Goal: find a crystal among 12 crystals of space group P3m1 with an effective electron mass of 0.09 mₑ ± 0.02 mₑ. Each candidate gets its own r2SCAN+D3(BJ) run in the unnamed code. Here is the minimum direct gap for each candidate, taken from earlier calculations.

| candidate | minimum direct gap (eV) |
|---|---|
| Si7SnC8 | 2.861 |
| MgGeN2 | 0.706 |
| AlGa2As3 | 1.377 |
| LiPO2 | 2.558 |
| In4TeSeS2 | 0.616 |
| ZnSiN2 | 1.253 |
| Zn4Hg4SeS7 | 0.509 |
| Ga3InSe4 | 1.158 |
| Al3Ga5Se8 | 1.812 |
| Ga8Se5S3 | 1.601 |
| Zn4Te2SeS | 0.994 |
| Al3AsP2 | 2.915 |

For crystals of space group P3m1, previous results show the effective electron mass is mostly larger where the minimum direct gap is larger. We use this to pick the next candidate.

The first run is for Si7SnC8: 0.39 mₑ. The result is above the target, so the next candidate should have a smaller minimum direct gap. Al3Ga5Se8 has 1.812 eV and comes out at 0.57 mₑ. Against the rule of thumb, Al3Ga5Se8 moved away from the target. Minimum direct gap is a guide, not the whole story. Since the value is above the target, the search moves to a crystal with a smaller minimum direct gap, namely In4TeSeS2 (0.616 eV), which gives 0.14 mₑ. Too high. Going to a smaller minimum direct gap, I picked Zn4Hg4SeS7 (0.509 eV), which gives 0.10 mₑ. That matches the target of 0.09 mₑ, and the search is done after four runs.